### Tuning TiWC (P3m1) to a target density by way of the pressure

Goal: find the pressure at which the density of TiWC (P3m1) reaches 10.99 g/cm³, within 0.02 g/cm³. Calculations with PET-MAD-S 1.6 in UPET 0.3.1 answer this. Calculations are available at 0, 2.5, 5 and 10 GPa and at no other settings.

Run one is at 10 GPa and gives 11.27 g/cm³. Current result too high, and pressure raises the density, so the search moves to 5 GPa. Result: 11.06 g/cm³. A linear estimate from the last two runs points to about 3.3 GPa. The closest available setting, 2.5 GPa, gives 10.95 g/cm³. No available setting gives 10.99 g/cm³ within the tolerance. Between the neighbours 2.5 GPa and 5 GPa it would be reached at about 3.4 GPa, judging by a straight line through their results. Closest run: 2.5 GPa, 10.95 g/cm³.